Which pressure gives MoTe2 (P6_3/mmc) a band gap of 0.770 eV? A deviation of up to 0.007 eV is accepted. The band gap is calculated with r2SCAN+rVV10 in VASP. Runs are possible only at 0, 0.5, 1 and 1.5 GPa.

We start at 0 GPa and get 0.866 eV. The result is too high, and the first run sat at the edge of the range. So only one direction is left. Running 1 GPa gives 0.786 eV. The direction was right, the step too small. Next is 1.5 GPa, which gives 0.753 eV. No setting meets the target of 0.770 eV. The neighbouring settings 1 GPa and 1.5 GPa bracket it, but neither result is within the tolerance. The closer one is 1 GPa, with 0.786 eV. A straight line between the two results reaches 0.770 eV at about 1.24 GPa.